## Memo: pressure needed to reach a target volume per atom for PbTiO3 (P4mm)

The task is to locate the pressure at which PbTiO3 (P4mm) reaches a volume per atom of 11.993 Å³, with a tolerance of 0.060 Å³. Calculations were done with PBEsol in VASP 6.6.1. Runs are available only at 0, 4, 8 and 12 GPa.

First, at 0 GPa: 12.586 Å³.

Current result: too high. It is known that pressure lowers the volume per atom. That points to 4 GPa, which gives 12.020 Å³. The result meets the target (11.993 Å³) within tolerance. Search complete.